The target is a mean nearest-neighbour distance of 2.922 Å for Au5Sn (R32), within 0.010 Å. The corresponding share of Au replaced by Cu is located by a sequence of HISS calculations in the unnamed plane-wave code. Runs can be performed at 0, 60, 80 and 100 % and at no other settings.

A first calculation at 100 % gives 2.638 Å.

The search began at an extreme of the available settings. The value obtained there was too low, which leaves only settings on one side. Of these, 60 % is taken next and gives 2.681 Å.

The value moved towards the target but not far enough. Continuing in the same direction, the run at 0 % gives 2.926 Å.

This value meets the target of 2.922 Å within the tolerance, and no further run is needed.